At which pressure does the volume per atom of Cu2SeS (P3m1) come to 16.1 Å³, within 0.2 Å³? Calculations with PBE in VASP 6.6.1 answer this. Runs are available only at the following settings: 0, 5, 10, 15 and 20 GPa.

The first calculation is done at 0 GPa and comes out at 18.8 Å³.
Going to 5 GPa is the natural next step, because the value is too high and pressure lowers the volume per atom. The run at 5 GPa gives 17.7 Å³.
A linear estimate based on the last two runs suggests 12.3 GPa. Since 10 GPa is the nearest setting available, that is where the next run goes. It gives 16.8 Å³.
The last two runs, joined by a straight line, give an estimate of about 13.9 GPa. The next run therefore goes to 15 GPa, the nearest available setting, giving 16.2 Å³.
That falls within the tolerance, which completes the search in four runs.